Among 10 scandium-doped crystals that contain tellurium, the crystal with a change in volume per atom of 2.036 %, within 0.090 %, was searched for by calculating candidates individually with rVV10 in the unnamed code. Earlier calculations provide the distance to the site's neighbours of each candidate. These are collected in the following table.

```
candidate   crystal structure                      defect  mean distance to neighbours (Å)
TiTe2               CdI2 type  Sc-doped, cell of 27 atoms                            2.891
Sb2Te3                   R-3m  Sc-doped, cell of 35 atoms                            2.994
MoTe2                P6_3/mmc  Sc-doped, cell of 24 atoms                            2.870
Ge2BiSbTe5                R3m  Sc-doped, cell of 36 atoms                            3.003
PtMoTe4                 P-6m2  Sc-doped, cell of 24 atoms                            2.888
Zr2TiWTe8                 P-1  Sc-doped, cell of 36 atoms                            2.893
WMo3Te6Se2               P3m1  Sc-doped, cell of 48 atoms                            2.780
WTe2                 P6_3/mmc  Sc-doped, cell of 24 atoms                            2.876
WMoTe3S                  P3m1  Sc-doped, cell of 24 atoms                            2.853
TaMoTeSe3                P3m1  Sc-doped, cell of 24 atoms                            2.772
```

The selection relied on a trend seen in earlier results for scandium-doped crystals that contain tellurium, in which a larger distance to the site's neighbours usually accompanies a smaller change in volume per atom.

We began with Sc-doped Sb2Te3, for which the change in volume per atom was calculated to be -0.321 %. To raise the value, a candidate with a smaller distance to the site's neighbours was selected. Sc-doped WMoTe3S, with 2.853 Å, gave 1.238 %. A straight line through the last two results places the target at a distance to the site's neighbours of about 2.781 Å. Of the remaining candidates, Sc-doped WMo3Te6Se2 (2.780 Å) comes closest, and it gave 1.189 %. Sc-doped WMo3Te6Se2 did not follow the expected trend and moved the result away from the target. Since the distance to the site's neighbours evidently does not account for everything, further candidates were calculated. Since the value was too low, Sc-doped TaMoTeSe3 was calculated next, its distance to the site's neighbours of 2.772 Å being smaller. The result was 2.017 %. This crystal thus satisfies the target of 2.036 % and concludes the search.